### Search of crystals that contain lead for a specified value of formation energy

Among 13 crystals that contain lead, which one has a formation energy of -2.1618 eV/atom, to within 0.0800 eV/atom? Candidates are calculated one after the other with LDA in VASP. Earlier calculations provide the volume per atom for every candidate, as summarised in the following table.

| candidate | structure | volume per atom (Å³) |
|---|---|---|
| HfTi2Pb3O9 | Pmm2 | 12.69 |
| GePb9 | R3m | 37.95 |
| Mg2PbBiBr3 | P4/mmm | 29.17 |
| RbCuPb2Cl6 | P4/mmm | 31.23 |
| Ba2TiPbO6 | Amm2 | 14.08 |
| PbO | rock salt | 16.86 |
| ZrHfPb2O6 | Pmm2 | 13.89 |
| ZrNbPb2O6 | P4/mmm | 13.42 |
| MgPbS2 | R3m | 26.91 |
| Sr2ZrPbO6 | P4/mmm | 14.21 |
| HfPbBi2O6 | R3 | 14.97 |
| Sr2ZrPbO6 | Fm-3m | 14.36 |
| BaSn2PbO6 | P4/mmm | 13.49 |

In earlier results for crystals that contain lead, those with a larger volume per atom have mostly shown a higher formation energy. The search makes use of this relation when selecting candidates. The search begins with ZrNbPb2O6. Its formation energy is calculated to be -2.5624 eV/atom. This is too low, so a crystal with a larger volume per atom is chosen next: PbO, with a volume per atom of 16.86 Å³. It gives -1.1793 eV/atom. Fitting a straight line to the last two points gives a volume per atom of roughly 14.42 Å³ for the target. Among the candidates left, Sr2ZrPbO6 (Fm-3m), with 14.36 Å³, is closest. Its result is -2.8365 eV/atom. A straight line through the last two results places the target at a volume per atom of about 15.38 Å³. Of the remaining candidates, HfPbBi2O6 comes closest, at 14.97 Å³, and gives -2.1458 eV/atom. This crystal is therefore the one sought, and the search ends after four runs.